### CdHgTeS (R3m): reaching a target volume per atom by varying the pressure

This search concerns CdHgTeS (R3m). We want its volume per atom to come to 27.88 Å³, within 0.03 Å³, by choosing the pressure. Each setting is calculated with PBEsol+D3 in SIESTA 5.4.2. Settings in between cannot be run. The allowed settings are 0, 0.5, 1 and 1.5 GPa.

We start at 0 GPa. The result is 28.09 Å³.

The result so far is too high. We know that pressure lowers the volume per atom. So the next run uses 0.5 GPa. It gives 27.88 Å³. The result agrees with 27.88 Å³ within the tolerance. The search ends after two runs.